**Selecting from crystals that contain hafnium by density**

Which of 11 crystals that contain hafnium has a density of 9.890 g/cm³? A deviation of up to 0.200 g/cm³ is accepted. The density is computed with r2SCAN in the unnamed plane-wave code, for one crystal after another.

The table below gives the known mean atomic mass of each candidate.

```
candidate      structure  mean atomic mass (u)
Zr3HfN4            Pm-3m                 63.52
Hf4SiGeSn2O16      P-4m2                 54.50
HfWSi               I4mm                130.14
BaHfTiSnO6         F-43m                 57.84
HfVB2             P4/mmm                 62.76
ZrHfH4              R-3m                 45.62
ZrHf2WN4            Cmmm                 86.01
Hf2TiNbC4           C2/m                 68.22
BaHfAl2O6            R32                 46.58
LiMg14Hf            Amm2                 32.86
Hf3Nb2C5            R-3m                 78.13
```

Among crystals that contain hafnium, a higher mean atomic mass mostly goes with a higher density. The search uses this to choose the next candidate.

ZrHf2WN4 is calculated first. It gives 12.657 g/cm³.

This result is too high. The next candidate therefore has a lower mean atomic mass. It is HfVB2, with a mean atomic mass of 62.76 u. Its result is 8.764 g/cm³.

The linear estimate through the last two points is a mean atomic mass of about 69.48 u. No remaining candidate matches it exactly. Hf2TiNbC4 is nearest, at 68.22 u, and gives 9.783 g/cm³.

Its result matches the target of 9.890 g/cm³ within the tolerance. This crystal is the one sought.